Which pressure brings Co8SiGe3 (P-6m2) to the wanted lattice parameter a?

We look for the pressure at which the lattice parameter a of Co8SiGe3 (P-6m2) reaches 3.8970 Å, within 0.0020 Å, and answer this with PBEsol calculations in Quantum ESPRESSO. We restrict the search to 0, 2.5, 5 and 7.5 GPa, since the setup allows runs at these settings only.

The first run, at 0 GPa, gives 3.9205 Å.

The last run leaves the value too high. It is known that pressure usually shortens the lattice parameters. Accordingly, the next run takes 5 GPa, giving 3.8969 Å.

This falls within the tolerance, which completes the search in two runs.